We calculate the shear modulus of 11 crystals that contain hafnium one after another, with PET-OMAD-S in UPET, until one lands within 5.00 GPa of 90.81 GPa.

The volume per atom of each candidate is known from earlier calculations and appears below.

```json
[
  {"candidate": "Hf3Si3N8 (P31c)", "volume per atom (Å³)": 13.3},
  {"candidate": "ZrHf3Mo8 (R3m)", "volume per atom (Å³)": 17.6},
  {"candidate": "HfAgSn (P-62m)", "volume per atom (Å³)": 20.1},
  {"candidate": "HfNbV2N4 (P-6m2)", "volume per atom (Å³)": 9.6},
  {"candidate": "HfTi2TaSi8 (Pm)", "volume per atom (Å³)": 14.6},
  {"candidate": "Hf2Ni2GeSn (P-4m2)", "volume per atom (Å³)": 17.3},
  {"candidate": "HfTi2WSi4 (Pm)", "volume per atom (Å³)": 14.9},
  {"candidate": "HfTiC2 (Cm)", "volume per atom (Å³)": 11.1},
  {"candidate": "HfMoO4F2 (Pmmm)", "volume per atom (Å³)": 15.5},
  {"candidate": "Hf2NbWGe8 (Pmmm)", "volume per atom (Å³)": 16.4},
  {"candidate": "HfMo2N3 (P-3m1)", "volume per atom (Å³)": 10.4}
]
```

Earlier results for crystals that contain hafnium show a trend: as the volume per atom grows, the shear modulus mostly falls. This trend steers the choice of the next candidate.

The search begins with ZrHf3Mo8, whose shear modulus is 45.31 GPa.

The result falls short of the target. We move to a smaller volume per atom and pick HfTi2TaSi8 (14.6 Å³), which gives 91.32 GPa.

That is within the tolerance, so this crystal is the one sought. The search stops here.